Finding the biaxial strain in the (0001) plane at which the minimum direct gap of SnC (P6_3mc) is 0.70 eV, within 0.02 eV, took several r2SCAN calculations in GPAW, which I describe below. Bear in mind that the calculations can be set up at 0, +1, +2 and +3 % and at no other settings.

I started at 0 % and got 1.09 eV.

Because the run at the end of the range already gave too high a value, the remaining candidates all lay on one side of it. Of those, +1 % was next, and it gave 1.00 eV.

This was in the right direction but still short, so I continued to +2 % and got 0.85 eV.

A linear estimate from the last two runs gives roughly +3.0 %, and since +3 % is the nearest available setting, I ran that and obtained 0.70 eV.

Since this lies within the tolerance, the search was complete after four runs.